Selecting among crystals that contain tin by their shear modulus

This page records a search among 12 crystals that contain tin for a shear modulus of 8.0 GPa (tolerance 2.0 GPa). Each candidate was calculated individually with SevenNet-0 as implemented in SevenNet.

The mean nearest-neighbour distance of each candidate is known from earlier calculations and is listed in the table below.

| candidate | mean nearest-neighbour distance (Å) |
|---|---|
| W2GeSnO10 (Pm) | 1.87 |
| Ba3NbSn2O9 (P-3m1) | 2.26 |
| Li3ZnSn (R3m) | 2.75 |
| Si2GeSnO8 (P-1) | 1.82 |
| SnPb6Se7 (R-3) | 3.08 |
| La4InGe4Sn (P4/m) | 2.90 |
| Ag2PdSn (Pm) | 2.84 |
| TaSnC2 (P3m1) | 2.13 |
| Sn2TeSe (R-3m) | 3.08 |
| SnPbSO2 (P4/mmm) | 2.34 |
| Ni3Sn2Sb2 (C2/m) | 2.62 |
| SnPb2O6 (C2/m) | 2.12 |

Earlier results for crystals that contain tin show that those with a larger mean nearest-neighbour distance mostly have a lower shear modulus. This tendency guides the choice of the next candidate.

The value obtained for W2GeSnO10, the starting candidate, is 22.1 GPa.

The value lies above the target. SnPb2O6, whose mean nearest-neighbour distance is larger at 2.12 Å, is therefore calculated next and gives 36.1 GPa.

With SnPb2O6, the result departed from the target despite the rule of thumb. Other factors besides the mean nearest-neighbour distance evidently play a part, and the search goes on. To lower the result, a candidate with a larger mean nearest-neighbour distance is needed. Ni3Sn2Sb2, at 2.62 Å, gives 13.4 GPa.

Linear estimate from the last two results: a mean nearest-neighbour distance of about 2.74 Å. The closest remaining candidate is Li3ZnSn, at 2.75 Å. It gives 8.9 GPa.

With 8.9 GPa, Li3ZnSn reaches the target of 8.0 GPa after four runs.